At what thickness of a film with (100) faces does the mean nearest-neighbour distance of KAg2AsO4 (I-42m) reach 1.9727 Å, to within 0.0010 Å? We answer this with calculations using PBEsol in the unnamed code. We can carry out runs at 5.9, 8.8, 11.8 and 14.7 Å and at no other settings.

Our first calculation is made at 5.9 Å. It gives 1.9502 Å.
An extreme setting was used first, and it produced a value below what we want. The search can only go one way from there. The next run, with 8.8 Å, gives 1.9648 Å.
We moved in the right direction, but too little. The next run, further on at 14.7 Å, gives 1.9724 Å.
The search is finished, since this value is close enough to 1.9727 Å. It took three runs.